### A target formation energy among crystals of space group C2/m that contain carbon

Aim: among 15 crystals of space group C2/m that contain carbon, find one with a formation energy of -0.30 eV/atom, within 0.03 eV/atom. Candidates are calculated one by one with r2SCAN in VASP.

The table lists the mean nearest-neighbour distance of each candidate, as known from earlier calculations.

| candidate | mean nearest-neighbour distance (Å) |
|---|---|
| GeSiC2 | 1.77 |
| Ta6C5 | 2.16 |
| HfTa3C4 | 2.24 |
| Sc2C3N6 | 1.40 |
| ZrTa6C7 | 2.23 |
| Ta2CN | 2.19 |
| TaMoC2 | 2.15 |
| Zr2NbWC4 | 2.24 |
| ZrTa3C4 | 2.24 |
| Ta3W2C5 | 2.17 |
| TaNb5C2N4 | 2.18 |
| ZrNb5C6 | 2.24 |
| Nb4W2C3 | 2.16 |
| Hf2TaC3 | 2.27 |
| Ta2NbW2C5 | 2.18 |

Among crystals of space group C2/m that contain carbon, those whose mean nearest-neighbour distance is larger have mostly shown a lower formation energy in earlier results. The search uses this as a guide.

First candidate: Ta2NbW2C5, with a formation energy of -0.34 eV/atom. The result is too low. Next comes Ta6C5, whose mean nearest-neighbour distance is smaller (2.16 Å). It gives -0.75 eV/atom. Moving away from the target, Ta6C5 shows that mean nearest-neighbour distance is not the only factor. The search goes on. To go up, the next choice is GeSiC2, whose mean nearest-neighbour distance of 1.77 Å is smaller. It gives 0.51 eV/atom. To come down, the next choice is TaMoC2, whose mean nearest-neighbour distance of 2.15 Å is larger. It gives -0.32 eV/atom. With this result the search has found its crystal, after four runs.